A wanted film height for SnSb2Te4 (single layer), reached by changing the biaxial strain in its plane

This search looks for the biaxial strain in its plane that gives SnSb2Te4 (single layer) a film height of 11.093 Å, within 0.020 Å. All runs use PET-MAD-S 1.6 in UPET. The available settings are 0, +0.75, +1.5 and +3 %. No others can be run.

The first run is at 0 %. It gives 11.130 Å. Run one was at an extreme setting. The value was above the target. Only one direction is left to search. +1.5 % was tried next. Result: 10.952 Å. Bracketed by 0 % and +1.5 %. Next setting: +0.75 %, in between. Value: 11.041 Å. The search ends without a match. Settings 0 % and +0.75 % bracket the target of 11.093 Å. Neither is close enough. 0 % comes closest, with 11.130 Å. Interpolating between the two gives about +0.31 %.